Which of the crystals that contain gallium has the wanted elastic constant C33

Which of 10 crystals that contain gallium has an elastic constant C33 of 622.00 GPa, within 10.00 GPa? The elastic constant C33 is calculated with PET-MAD-S 1.6 in UPET 0.3.1, one candidate at a time. Earlier calculations give the volume per atom of each candidate:

| candidate | structure | volume per atom (Å³) |
|---|---|---|
| GaHgO2 | P6_3/mmc | 13.0 |
| GaIn2As2P | I-4m2 | 25.6 |
| AlGa2PN2 | P3m1 | 13.6 |
| GaIn2Sb2As | P3m1 | 30.8 |
| Sc4GaN5 | I4/m | 11.0 |
| Al4GaN5 | R-3m | 8.5 |
| AlGa2As3 | P3m1 | 22.8 |
| Ga2In4Sb3As3 | P3m1 | 29.7 |
| GaInN2 | P4/mmm | 11.1 |
| AlGa2BiAs2 | I-4m2 | 25.7 |

Among crystals that contain gallium, a larger volume per atom has mostly gone with a lower elastic constant C33 in earlier results. The choice follows this trend.

First: Sc4GaN5. Result: 368.00 GPa.

The result falls short of the target, so a crystal with a smaller volume per atom follows. Al4GaN5, with 8.5 Å³, gives 615.68 GPa.

That matches 622.00 GPa within the tolerance. The search stops after two runs.